Task: find which of 8 crystals that contain vanadium has a density of 7.479 g/cm³, within 0.090 g/cm³. The density is calculated for one candidate at a time with r2SCAN in the unnamed plane-wave code.

Each candidate is listed with its known mean atomic mass:

| candidate | structure | mean atomic mass (u) |
|---|---|---|
| VMoSiGe3 | Cm | 65 |
| Ti2VC3 | Immm | 30 |
| Ti6TaVC4 | Cm | 47 |
| V5Ru | Cmmm | 59 |
| V2GeC | R3m | 47 |
| VMoSi4 | Cmme | 43 |
| V3Al2MoN2 | P3m1 | 41 |
| ScVO4 | I4_1/a | 27 |

Among crystals that contain vanadium, earlier results show that a higher mean atomic mass mostly goes with a higher density. This guides the choice of candidates.

First, V3Al2MoN2 is calculated. Its density is 5.814 g/cm³.

This is too low, so the next candidate has a higher mean atomic mass: V5Ru, with 59 u. It gives 7.480 g/cm³.

The search stops here, since this crystal matches 7.479 g/cm³.